## Selecting from crystals of three elements by formation energy

Which of 11 crystals of three elements has a formation energy of -0.727 eV/atom, within 0.100 eV/atom? We calculate the formation energy one candidate at a time with SevenNet-l3i5 in SevenNet.

From earlier calculations, the candidates have the following values of mean nearest-neighbour distance.

```
candidate  structure  mean nearest-neighbour distance (Å)
HfSiO4        P4/nbm                                 1.77
ReMoS6          P4/m                                 2.23
AlCuF4         P-43m                                 1.78
MgIrP2           R3m                                 2.28
TiAlCu2      Heusler                                 2.61
Zn6TeS5         P3m1                                 2.38
ScGaN2          P3m1                                 2.00
Na7LiO8         C2/m                                 1.98
Al2AsP         P-4m2                                 2.41
EuCd2As2       P-3m1                                 2.84
ZrMoN2         P-6m2                                 2.23
```

Among crystals of three elements, a larger mean nearest-neighbour distance has mostly gone with a higher formation energy in earlier results. We use this to pick candidates.

Our first calculation, for HfSiO4, yields -3.049 eV/atom.

Since the value falls short, we try Al2AsP, whose mean nearest-neighbour distance is larger at 2.41 Å. It gives -0.574 eV/atom.

A straight line through the last two results puts the target at a mean nearest-neighbour distance of about 2.37 Å. The closest remaining candidate is Zn6TeS5 (2.38 Å), which gives -0.717 eV/atom.

That matches the target of -0.727 eV/atom, so this is the crystal sought.